The biaxial strain in the (001) plane at which the minimum direct gap of LaYAl2O6 (I-42m) attains 3.803 eV, to within 0.010 eV, is to be determined. For this purpose, calculations are carried out with PBE using CP2K. The structures used here had previously been relaxed with PBEsol. The settings open to calculation are restricted to 0, +0.8, +1.6 and +2.4 %.

The starting point is 0 %, for which 3.627 eV is found. A value that is too low was obtained in the first run, which used the end point of the range of settings. The remaining settings all lie on one side of it, and +0.8 % is taken next. It gives 3.698 eV. The target has been approached but not reached, and the next run is accordingly made further on, at +2.4 %. The result is 3.826 eV. The target lies between the results at +0.8 % and +2.4 %, so the next run is made at +1.6 %, between the two. It gives 3.764 eV. No setting meets the tolerance. The settings +1.6 % and +2.4 % are neighbours, and their results enclose the target of 3.803 eV without either coming close enough. Of the two, +2.4 % comes closest, giving 3.826 eV. Interpolating linearly between them, the target would be reached at about +2.10 %.